Finding the strain along the line at right angles to a shortest lattice vector under uniaxial stress at which GaS (single layer) reaches a target band gap

Question: at which strain along the line at right angles to a shortest lattice vector under uniaxial stress does the band gap of GaS (single layer) reach 2.09 eV, within 0.03 eV? Calculations with PBE in VASP answer it. Runs are possible only at 0, +1.5, +3 and +6 %.

Starting at 0 %, the calculation returns 2.41 eV. The first run uses the setting at one end of the range and gives a value that is too high. Only settings on one side remain, so +3 % comes next. It gives 2.10 eV. This lies within the tolerance, so the search ends after two runs.